Which of 11 crystals that contain zinc has a maximum zone-centre phonon frequency without LO shift of 318 cm⁻¹, within 20 cm⁻¹? The maximum zone-centre phonon frequency without LO shift is calculated with PET-MAD-S 1.6 in UPET 0.3.1 for one candidate at a time.

The table below summarises the volume per atom of the candidates, known from earlier calculations.

```
candidate            volume per atom (Å³)
HfZnO3 (R3c)                       11.552
Zn2InN (Cmcm)                      16.047
ZnGaHgAs2 (P2/m)                   21.108
Zn4CdTeSe4 (R3m)                   24.931
MgZnHF3 (Cmcm)                     10.723
ZnCdO2 (P-4m2)                     13.829
ZnSnSb2 (I-42d)                    31.420
Zn2Pb2TeSe2S (P3m1)                30.454
Zn3Cd2SeS4 (I-4m2)                 22.323
Zn3Cd3Te4Se2 (P3m1)                29.680
Y2ScZn8In (Pmm2)                   18.527
```

Earlier results for crystals that contain zinc show that those with a larger volume per atom mostly have a lower maximum zone-centre phonon frequency without LO shift, which guides the choice among these candidates. First comes Zn3Cd3Te4Se2, with a maximum zone-centre phonon frequency without LO shift of 220 cm⁻¹. Too low a result calls for a smaller volume per atom, and Zn4CdTeSe4, with 24.931 Å³, gives 233 cm⁻¹. Next, because the value is too low, comes Zn3Cd2SeS4, whose volume per atom of 22.323 Å³ is smaller. Its result is 314 cm⁻¹. The crystal thus meets the target within the tolerance, and the search ended.